At which biaxial strain in the (100) plane would the volume per atom of Sb2Se3 (Pnma) come to 27.1 Å³, within 0.1 Å³? This was determined by PET-OMat-S+D3(BJ) calculations in UPET 0.3.1. The workflow allowed runs at 0, +0.75, +1.5 and +2.25 % and at no other settings.

The search began at 0 %, which gave 26.4 Å³.

At this point the result was too low. It is known that stretching a crystal usually gives it more volume. The search therefore moved to +0.75 %, which gave 26.6 Å³.

The last two runs, joined by a straight line, pointed to about +2.62 %. At +2.25 %, the closest available setting, the result was 27.1 Å³.

The result lay close enough to the target of 27.1 Å³, so the search stopped here.